Search among crystals that contain antimony for a crystal with a specified mean nearest-neighbour distance

To identify a crystal with a mean nearest-neighbour distance of 2.7660 Å (tolerance 0.0100 Å) among 12 crystals that contain antimony, revTPSS calculations were run in VASP for one candidate at a time. The table below lists the mean atomic mass, known in advance for each candidate.

```
candidate            mean atomic mass (u)
HgSb (Pbca)                        161.18
GaIn2Sb3 (P3m1)                    110.77
GaIn2SbAs2 (Imm2)                   95.16
LiSbS2 (P4/mmm)                     48.21
GaSb (wurtzite)                     95.74
PbSb2O6 (P-31m)                     60.75
Ga6In2SbAsP6 (P1)                   64.41
Al2In2SbAs2P (Pmm2)                 73.27
PdSb (NiAs type)                   114.09
Al2SbP (P-4m2)                      51.67
AlGa2Sb2As (P3m1)                   80.81
Ca2Li2SbAs (Pmm2)                   48.45
```

For crystals that contain antimony, previous results indicated that a higher mean atomic mass was mostly accompanied by a larger mean nearest-neighbour distance. This trend was used to choose the next candidate.

The first candidate was Al2SbP, for which the mean nearest-neighbour distance came out as 2.4777 Å.

Since the value fell short of the target, the next candidate had a higher mean atomic mass. This was GaIn2SbAs2 (95.16 u), which gave 2.5560 Å.

The value was below the target. A crystal with a higher mean atomic mass, PdSb at 114.09 u, was calculated next and yielded 2.7375 Å.

The result was too low, so a crystal with a higher mean atomic mass was chosen next: HgSb, with a mean atomic mass of 161.18 u. It gave 2.7717 Å.

This value agreed with the target of 2.7660 Å within the tolerance, and the crystal was taken as the one sought.